The question here is at which biaxial strain in its plane the electron affinity of GeS (single layer) reaches 3.06 eV, within 0.01 eV. Calculations with revPBE in VASP answer it. One thing to be aware of is that the setting cannot be varied freely. Runs are possible at -2.4, -1.2, 0, +1.2 and +2.4 % and at no other values.

At 0 %, the starting point, the result is 3.16 eV. That is too high, and one run alone does not tell which way to go, so the second run is at +1.2 %. It gives 3.11 eV. If the value changed linearly, the target would be reached near +2.4 %. So the next run is at +2.4 %, the nearest setting available, giving 3.06 eV. Since this is within the tolerance, the search is finished, with three runs in total.